This search fixes the pressure for which Cr3MoO8 (Cmmm) reaches a lattice parameter a of 6.346 Å, give or take 0.005 Å. Calculations: SevenNet-0, SevenNet. The only settings we can calculate are 0, 1.5, 3 and 6 GPa.

Starting point 3 GPa. Result: 6.380 Å. The current value is too high. Because pressure usually shortens the lattice parameters, the search continues with 6 GPa and gets 6.346 Å. The value is close enough to 6.346 Å, so the search closes after two runs.